Calculations with PBE+D3(BJ) in VASP 6.6.1 are used to find the biaxial strain in the (100) plane at which the volume per atom of Bi3SbTe5Se (Cm) comes to 32.79 Å³, within 0.04 Å³. Calculations can be run only at the settings -1, 0, +1 and +2 %, so the answer has to be taken from among these values.

The result of the first run, at 0 %, is 32.24 Å³.

It is known that stretching a crystal usually gives it more volume. As the value obtained so far is too low, the search moves to +1 %, and the result there is 32.53 Å³.

A linear estimate from the last two results places the target near +1.9 %, so the next run is at +2 %, the closest setting. It gives 32.79 Å³.

The target, 32.79 Å³, is reached within the tolerance, so the search ends.